**Finding the strain along [100] under uniaxial stress that gives WMoN2 (Pmm2) the wanted volume per atom**

We want to find the strain along [100] under uniaxial stress at which WMoN2 (Pmm2) has a volume per atom of 10.06 Å³, within 0.01 Å³. The runs are done with vdW-DF-cx in SIESTA. Keep in mind that calculations are available only at -1.5, -0.75, 0, +0.75 and +1.5 %, so the answer has to be one of these settings.

Starting at 0 %, we find 10.14 Å³. So far the result is too high. Recall that stretching a crystal usually gives it more volume. Following that, we try -1.5 % next and obtain 10.06 Å³. The result lies within the tolerance, and we are done.